## Reaching a target volume per atom in Ce2SiSnO8 (I-4m2) by varying the biaxial strain in the (110) plane

To find the biaxial strain in the (110) plane at which Ce2SiSnO8 (I-4m2) has a volume per atom of 14.185 Å³, within 0.020 Å³, a series of SevenNet-0 calculations was run in SevenNet. Only the settings -2, -1, 0, +1 and +2 % were available for the runs.

A first calculation at +1 % returns 14.351 Å³. At this point the result is too high. It is known that stretching a crystal usually gives it more volume. This points the search toward 0 %, where the value is 14.263 Å³. According to a straight line through the previous two runs, the target lies at about -0.9 %. At -1 %, the setting closest to this, the calculation gives 14.171 Å³. This meets the target of 14.185 Å³ within the tolerance, so the search stops after three runs.